A search among crystals of space group R3m for a chosen maximum zone-centre phonon frequency without LO shift

Using MACE-MPA-0 in MACE 0.3.16, we calculate the maximum zone-centre phonon frequency without LO shift of 9 crystals of space group R3m one by one until a value of 570 cm⁻¹, within 20 cm⁻¹, is found.

The following table gives the mean nearest-neighbour distance for each candidate. All values come from earlier calculations.

```json
[
  {"candidate": "Mg5Te4Se", "mean nearest-neighbour distance (Å)": 2.7441},
  {"candidate": "Co2Cu4Pt", "mean nearest-neighbour distance (Å)": 2.5517},
  {"candidate": "MgCd4S5", "mean nearest-neighbour distance (Å)": 2.5400},
  {"candidate": "Al2SbAs", "mean nearest-neighbour distance (Å)": 2.5261},
  {"candidate": "Zn5TeSe2S2", "mean nearest-neighbour distance (Å)": 2.4371},
  {"candidate": "VGaC2", "mean nearest-neighbour distance (Å)": 1.9185},
  {"candidate": "Hg5Se2S3", "mean nearest-neighbour distance (Å)": 2.6227},
  {"candidate": "AlCuO2", "mean nearest-neighbour distance (Å)": 1.8279},
  {"candidate": "ZrHf2NbO8", "mean nearest-neighbour distance (Å)": 2.1828}
]
```

Earlier results for crystals of space group R3m show that those with a larger mean nearest-neighbour distance mostly have a lower maximum zone-centre phonon frequency without LO shift. We use this to guide the choice among the candidates.

1. We begin with Hg5Se2S3, whose maximum zone-centre phonon frequency without LO shift comes out at 248 cm⁻¹.
2. We are below the target, so a crystal with a smaller mean nearest-neighbour distance comes next. For ZrHf2NbO8, with 2.1828 Å, the value is 607 cm⁻¹.
3. Too high. Following the rule of thumb, we move to a larger mean nearest-neighbour distance and calculate Zn5TeSe2S2 (2.4371 Å), which gives 293 cm⁻¹.

The outcome of this search is negative. Judging from the values already obtained and from the rule that guided the choice of candidates, the crystal sought would have a mean nearest-neighbour distance somewhere between 2.1828 Å and 2.4371 Å. Among the candidates not yet tried, there is none in this range. The closest value we obtained was 607 cm⁻¹, for ZrHf2NbO8.